How to find the biaxial strain in the (0001) plane that gives GaN (wurtzite) a wanted minimum direct gap

At which biaxial strain in the (0001) plane does the minimum direct gap of GaN (wurtzite) reach 1.89 eV, within 0.02 eV? We answer this with calculations using LDA in SIESTA 5.4.2. Runs are available at 0, +1, +2 and +3 % and at no other settings.

To begin, we try +1 %. The result is 2.04 eV. That is too high. With one run we cannot yet tell which way to go, so we try +2 % next and get 1.89 eV. This result is close enough to the target, so the search stops after two runs.